For VO2 (rutile), the task is to tune the strain along [001] under uniaxial stress until the uniaxial stress is 3.47 GPa, within 0.70 GPa. Each setting is calculated with PBEsol in VASP 6.6.1. The calculations can be done at -2, -1, +1 and +2 % and at no other settings.

Our first calculation was done at +2 %. It gives 6.97 GPa. Our current value was too high. Physics helps here: more stretching needs more tensile stress. That fixes the side of the next setting, -1 %, and the run there gave -3.43 GPa. Taking a straight line through the last two runs, we expect the target near +1.0 %. The run at +1 %, the nearest setting available, gives 3.52 GPa. That result falls inside the tolerance, and the search ends after three runs.